### Step by step: reaching a chosen mean nearest-neighbour distance in CuAg3Br2Cl2 (R-3m) by changing the pressure

At which pressure does the mean nearest-neighbour distance of CuAg3Br2Cl2 (R-3m) reach 2.7292 Å, within 0.0030 Å? We answer this with calculations using PBE in VASP. Runs are available at 0, 1, 2, 3 and 4 GPa and at no other settings.

Our starting point is 0 GPa, which gives 2.7744 Å. The result is too high, and pressure usually brings the atoms closer together. Following that, we choose 1 GPa for the next run and obtain 2.7543 Å. From a linear estimate through the last two runs we get about 2.2 GPa, so we run at the nearest available setting, 2 GPa. It gives 2.7363 Å. That was a step the right way but too small. Going on to 3 GPa gives 2.7199 Å. The search ends without a match. The settings 2 GPa and 3 GPa sit next to each other, and the target of 2.7292 Å falls between their results, yet both miss the tolerance. Of the two, 2 GPa comes closest with 2.7363 Å. If we draw a straight line between the two results, it meets the target at roughly 2.4 GPa.

The table below lists every run described above, in the order in which it was made.

```
pressure (GPa)  mean nearest-neighbour distance (Å)
0                                            2.7744
1                                            2.7543
2                                            2.7363
3                                            2.7199
```